**Screening crystals that contain ruthenium by elastic constant C12**

The question is which of 16 crystals that contain ruthenium has an elastic constant C12 of 236.12 GPa, within 5.00 GPa. The elastic constant C12 is calculated with CHGNet 0.3.0 in the chgnet package, one candidate at a time.

Previously calculated values of the mean nearest-neighbour distance are shown below. Each row is one candidate.

```
candidate	structure	mean nearest-neighbour distance (Å)
Ru3Mo	Cu3Au type	2.73
La2AlRuO6	P4/mmm	2.07
LiGa2Ru	Heusler	2.65
NbRu3	Cu3Au type	2.77
BaRuO3	cubic perovskite	2.20
HfRu	CsCl type	2.81
RuSi	P2_13	2.40
TiRu2PbO6	R3	2.06
AlRu	CsCl type	2.60
Fe2RuBiO6	R3	2.06
RuGe	CsCl type	2.64
Ti2FeRuO6	R3	1.96
SrTiRu2O6	P4/mmm	2.07
CsGaRu2O6	P4/mmm	1.99
LaScRuBiO6	R3	2.14
SrRuO3	cubic perovskite	2.16
```

Among crystals that contain ruthenium, a larger mean nearest-neighbour distance usually goes with a higher elastic constant C12. The search uses this to pick the next candidate.

First, CsGaRu2O6 is calculated. It gives 109.34 GPa. The result is below the target. The next candidate should have a larger mean nearest-neighbour distance. That is NbRu3, at 2.77 Å, which gives 236.44 GPa. The search is complete after two runs. This crystal meets the target.